Which of the 9 films with (11-20) faces has a net spin moment per atom of 0.6 μB, within 0.1 μB? We calculate the net spin moment per atom of one candidate after another with PBEsol in VASP. The calculations use crystal structures that had already been relaxed with another method, PBE. Each candidate has already had its density of states near the Fermi level calculated, and these earlier results are summarised below.

```json
[
  {"candidate": "TiInAs2(11-20)", "crystal structure": "P3m1", "film": "8.4 Å", "DOS within 0.2 eV of the Fermi level (states/eV per atom)": 0.652},
  {"candidate": "KTiS2(11-20)", "crystal structure": "R-3m", "film": "7.3 Å", "DOS within 0.2 eV of the Fermi level (states/eV per atom)": 0.501},
  {"candidate": "Ni2Au5Pd3(11-20)", "crystal structure": "–", "film": "7 Å, Ni at the surface", "DOS within 0.2 eV of the Fermi level (states/eV per atom)": 0.935},
  {"candidate": "FeSb(11-20)", "crystal structure": "NiAs type", "film": "8.0 Å", "DOS within 0.2 eV of the Fermi level (states/eV per atom)": 1.363},
  {"candidate": "CoNiRu(11-20)", "crystal structure": "P3m1", "film": "5.2 Å", "DOS within 0.2 eV of the Fermi level (states/eV per atom)": 1.730},
  {"candidate": "CoPt(11-20)", "crystal structure": "–", "film": "8 Å, Co at the surface", "DOS within 0.2 eV of the Fermi level (states/eV per atom)": 1.298},
  {"candidate": "Al3Ni2Pt2Ru3(11-20)", "crystal structure": "–", "film": "8 Å, Ru at the surface", "DOS within 0.2 eV of the Fermi level (states/eV per atom)": 0.801},
  {"candidate": "TiIn(11-20)", "crystal structure": "WC type", "film": "7.7 Å", "DOS within 0.2 eV of the Fermi level (states/eV per atom)": 1.214},
  {"candidate": "CoRh(11-20)", "crystal structure": "WC type", "film": "8.0 Å", "DOS within 0.2 eV of the Fermi level (states/eV per atom)": 1.474}
]
```

Among films with (11-20) faces, a higher density of states near the Fermi level has mostly gone together with a larger net spin moment per atom in earlier results. This trend, which we apply only within films with (11-20) faces, guides our choice.

TiInAs2(11-20) is calculated first, and its net spin moment per atom is 0.1 μB.

The value is too low. A higher density of states near the Fermi level should help, so we take TiIn(11-20), whose density of states near the Fermi level is 1.214 states/eV per atom, and obtain 0.2 μB.

That is too low, so the next candidate should have a higher density of states near the Fermi level: CoRh(11-20), with 1.474 states/eV per atom, which gives 1.3 μB.

A straight line through the last two results puts the target at a density of states near the Fermi level of about 1.309 states/eV per atom. Of the candidates left, CoPt(11-20) comes nearest with 1.298 states/eV per atom, and it gives 1.2 μB.

After four runs, the search stops without finding the crystal it was meant to find. The rule behind the search and the values obtained so far place the wanted density of states near the Fermi level between 1.214 states/eV per atom and 1.298 states/eV per atom, but no remaining candidate has a density of states near the Fermi level in that range. Of the crystals computed, TiIn(11-20) came closest, with 0.2 μB.